For 10 crystals that contain selenium, the question is which one has a minimum direct gap of 1.06 eV within 0.05 eV. Runs use PBE with CP2K 2026.2, one crystal at a time.

The mean atomic mass is already known for each candidate:

| candidate | mean atomic mass (u) |
|---|---|
| Pb3TeSeS (P3m1) | 143.37 |
| HfTiSe4 (I4_1/amd) | 90.37 |
| Hf3TiSe8 (Pmm2) | 101.26 |
| BaSeS (Cc) | 82.79 |
| GeSe2 (I-42d) | 76.86 |
| Cd5Te3Se2 (R3m) | 110.28 |
| Ca2TeSe (R-3m) | 71.68 |
| Pb4Te2SeS (Pmm2) | 149.38 |
| MgCd3Se4 (Amm2) | 84.68 |
| ScAuSeS (R3m) | 88.24 |

The candidates are crystals that contain selenium. Earlier results for crystals that contain selenium indicate that a higher mean atomic mass mostly comes with a smaller minimum direct gap, and this guides which candidate is tried. The search begins with MgCd3Se4, whose minimum direct gap comes out at 0.86 eV. This is too low, so a crystal with a lower mean atomic mass is next: GeSe2, with 76.86 u. It gives 1.61 eV. A straight line through the last two results puts the target at a mean atomic mass of about 82.59 u. BaSeS comes nearest among those left (82.79 u) and gives 1.07 eV. With this result the crystal meets the target of 1.06 eV, after three runs in all.